We look for the pressure at which ScInN2 (R3m) has a mean nearest-neighbour distance of 2.07 Å (to within 0.01 Å), using vdW-DF-cx in SIESTA. Runs can be performed at 0, 2.5, 5 and 10 GPa, but not at any intermediate setting.

At 0 GPa, the first result is 2.11 Å. Given that pressure usually brings the atoms closer together, we step from a result that is too high to 5 GPa. There we find 2.09 Å.

Fitting a straight line to the last two runs gives about 10.0 GPa. Running at 10 GPa, the nearest setting, yields 2.07 Å. This lies within the tolerance, which completes the search.

The runs are gathered in the table that follows, in the order they were performed.

<table>
<tr><th>pressure (GPa)</th><th>mean nearest-neighbour distance (Å)</th></tr>
<tr><td>0</td><td>2.11</td></tr>
<tr><td>5</td><td>2.09</td></tr>
<tr><td>10</td><td>2.07</td></tr>
</table>